We screen 10 crystals of three elements for a mean nearest-neighbour distance of 2.605 Å, allowing 0.030 Å, with sequential PBEsol calculations in VASP. The candidates and their known mean atomic mass are as follows.

```
candidate  structure  mean atomic mass (u)
RbPF6            R-3                    29
ZnFeB8          C2/m                    21
BiClO         P4/nmm                    87
Hg4SeS3           Pm                   122
Ni3NCl3        Pm-3m                    42
NaSnS2          Imma                    51
Co8AsP3           Pm                    53
Ca3Mn2O8        R-3m                    28
Sn2Se3S           C2                    84
NdAu2Si2      I4/mmm                   119
```

For crystals of three elements, a higher mean atomic mass mostly goes with a larger mean nearest-neighbour distance in earlier results. We use this trend to choose the next candidate. Our first calculation, for Sn2Se3S, gives 2.495 Å. The result lies below the target, which points to BiClO with its higher mean atomic mass of 87 u. It yields 2.558 Å. A higher mean atomic mass should raise the result, so we calculate NdAu2Si2, with 119 u, and find 2.593 Å. This crystal is therefore the one we look for, and the search ends.